Out of 12 films with (100) faces, we wanted the one whose density of states near the Fermi level is 0.59 states/eV per atom, give or take 0.02 states/eV per atom. Each candidate was calculated in turn with PBE, using SIESTA. The table below lists the mean nearest-neighbour distance for each candidate, as known from earlier calculations.

```
candidate       crystal structure                    film  mean nearest-neighbour distance (Å)
NiIrGe2(100)               Pmn2_1                   7.3 Å                               2.4215
NiSi(100)                    Pnma                  10.2 Å                               2.2980
LaYNi4Si4(100)                  –   8 Å, Y at the surface                               2.4075
NiIrSi2(100)               Pmn2_1                   3.5 Å                               2.2566
RuO2(100)                       –  11 Å, O at the surface                               1.9411
BaCa2Si3(100)                   –  8 Å, Ca at the surface                               2.8266
LaCo2B2(100)               I4/mmm                   7.1 Å                               2.1333
IrO2(100)                  rutile                   6.7 Å                               1.9664
Ni2Ge(100)                   Pnma                   7.7 Å                               2.3813
Al4CuRh(100)                 I422                  12.0 Å                               2.5255
Ag3Sn(100)                   Pmmn                   7.3 Å                               2.9878
RbHg2(100)                   Imma                   8.0 Å                               3.2551
```

The choice is guided by earlier results for films with (100) faces: in those, a larger mean nearest-neighbour distance mostly came with a lower density of states near the Fermi level. Starting with Ni2Ge(100), the calculated density of states near the Fermi level is 0.75 states/eV per atom. The result is above the target. I therefore moved to a crystal with a larger mean nearest-neighbour distance, namely BaCa2Si3(100) (2.8266 Å), which gives 0.58 states/eV per atom. This is close enough to the target of 0.59 states/eV per atom, so the search ends here, after two runs.